The task is to locate the biaxial strain in the (0001) plane at which MgTiNi2Bi2 (R3m) reaches an in-plane stress of −3.75 GPa, with a tolerance of 0.30 GPa. Calculations were done with PET-MAD-S 1.6 in UPET 0.3.1. Only the following settings can be checked: -2, -1, +1 and +2 %.

Starting at +1 % yields 1.48 GPa. So far the value is too high, and more stretching needs more tensile stress. On that basis −1 % is next. Outcome: −1.80 GPa. The next setting comes from a straight line through the last two runs, which hits the target at roughly −2.2 %. Nearest available is −2 %, with −3.58 GPa. That is within tolerance of the target, so the search stops here.

The table below gives every run from this memo, in order of execution.

| strain (%) | in-plane stress (GPa) |
|---|---|
| 1 | 1.48 |
| −1 | −1.80 |
| −2 | −3.58 |